Finding a target minimum direct gap among crystals that contain oxygen

We search 9 crystals that contain oxygen for a minimum direct gap of 5.13 eV, within 0.10 eV. The calculations use HSE06@PBE in GPAW. One candidate is done at a time. Structures: relaxed first with r2SCAN, a separate method.

Known beforehand: the mean atomic mass of every candidate.

<table>
<tr><th>candidate</th><th>mean atomic mass (u)</th></tr>
<tr><td>ZrHf2GeO8 (I-42m)</td><td>54</td></tr>
<tr><td>SrCa2P2O8 (R-3m)</td><td>28</td></tr>
<tr><td>SrCaZrHfO6 (F-43m)</td><td>49</td></tr>
<tr><td>CsHgAs3O6 (R3)</td><td>59</td></tr>
<tr><td>CsAgO (I4/mmm)</td><td>86</td></tr>
<tr><td>La2O3 (P-3m1)</td><td>65</td></tr>
<tr><td>La2YAl3O9 (P4/mmm)</td><td>39</td></tr>
<tr><td>YGaO3 (Pnma)</td><td>41</td></tr>
<tr><td>BaSrZr2O6 (Imm2)</td><td>50</td></tr>
</table>

The choice rests on earlier results for crystals that contain oxygen. In these, the minimum direct gap mostly falls as the mean atomic mass rises. The search begins with ZrHf2GeO8, whose minimum direct gap is 6.46 eV. The last result is too high. So a crystal with a higher mean atomic mass is next: La2O3, with 65 u. It gives 5.81 eV. Since the result is too high, the next candidate has a higher mean atomic mass. This is CsAgO, with 86 u. Its result: 2.94 eV. The search ends without a match. The results so far and the search rule place the wanted mean atomic mass between 65 u and 86 u. No untried candidate has a mean atomic mass in that range. The closest result was that of La2O3, at 5.81 eV.